### Search among crystals of space group Pnma for a target bulk modulus

From a set of 8 crystals of space group Pnma, a crystal with a bulk modulus of 42 GPa, allowing a deviation of 6 GPa, is to be found. Each candidate is calculated individually in Quantum ESPRESSO at the PBEsol level.

For each candidate, the mean nearest-neighbour distance obtained in earlier calculations is shown below.

```
candidate  mean nearest-neighbour distance (Å)
Sr2Si                                     3.16
PdSi                                      2.43
Ca2Si                                     3.00
CaH2                                      2.27
HfPtSi                                    2.55
CaF2                                      2.30
SrH2                                      2.45
Ba2Si                                     3.27
```

Among crystals of space group Pnma, earlier results show that the bulk modulus is mostly lower where the mean nearest-neighbour distance is larger. The candidates are chosen with this in mind.

The calculation of Sr2Si is carried out first and gives 31 GPa.

This result is below the target, so a crystal with a smaller mean nearest-neighbour distance is taken next: Ca2Si, whose mean nearest-neighbour distance is 3.00 Å. It gives 38 GPa.

The search ends here, since this crystal reaches the target of 42 GPa within the tolerance after two runs.